At what share of In replaced by Al does the lattice parameter b of GaInSb2 (Cm) reach 8.8500 Å, within 0.0100 Å? Calculations with PBEsol in VASP 6.6.1 answer this. Only a limited set of settings is available. It consists of 0, 25, 50, 75 and 100 %.

We start at 0 %. The result is 8.9007 Å. Because the first run sat at the end of the range and came out too high, only one side can be searched. 50 % is tried next. It yields 8.7664 Å. The linear estimate from the last two runs is 19 %. Nearest to that is 25 %, which gives 8.8443 Å. It meets the tolerance. In total the search took three runs.